# AlN (wurtzite): choosing the share of Al replaced by Ga to reach a given density

Calculations with the unnamed plane-wave code at the PBEsol level were used to find the share of Al replaced by Ga for which the density of AlN (wurtzite) lies within 0.1 g/cm³ of 6.1 g/cm³. Only a fixed set of settings could be run, namely 0, 25, 50, 87.5 and 100 %.

My first calculation was made at 25 % and gave 4.0 g/cm³. Too low a value and no indication of direction led to a second run, at 87.5 %, which yielded 5.8 g/cm³. According to a linear estimate, the target lies at about 98 %. The run at 100 %, as close to this as the settings allow, gave 6.1 g/cm³. I reached the target after three runs: 100 % gives 6.1 g/cm³.

I list the runs here in the order in which they were performed.

```
share replaced (%)  density (g/cm³)
25                              4.0
87.5                            5.8
100                             6.1
```